Which of these 11 crystals that contain thorium has a maximum zone-centre phonon frequency without LO shift of 259.22 cm⁻¹, to within 30.00 cm⁻¹? We find out by calculating candidates one after another with r2SCAN in the unnamed plane-wave code. Here is the mean nearest-neighbour distance of each candidate, taken from earlier calculations:

```
candidate,mean nearest-neighbour distance (Å)
ThNaCuS3 (Cmcm),2.51
ThN (rock salt),2.58
ThB6 (Pm-3m),1.82
ThGeS (I4/mmm),2.89
ThAl2C (R-3m),2.12
ThGa2 (I4_1/amd),2.70
ThGa2C (R-3m),2.11
ThIr2Si2 (P4/nmm),2.58
ThKCuS3 (Cmcm),2.57
ThCuAgS3 (Cmcm),2.49
ThSe2 (Pnma),2.99
```

Earlier results for crystals that contain thorium show that a larger mean nearest-neighbour distance mostly goes with a lower maximum zone-centre phonon frequency without LO shift. We use that to guide the choice.

The first candidate is ThSe2, and its maximum zone-centre phonon frequency without LO shift comes out at 201.04 cm⁻¹.

Since the value is too low, we try ThGeS, which has a smaller mean nearest-neighbour distance of 2.89 Å. Result: 260.41 cm⁻¹.

This one is within tolerance: ThGeS comes out at 260.41 cm⁻¹ against a target of 259.22 cm⁻¹, found in two runs.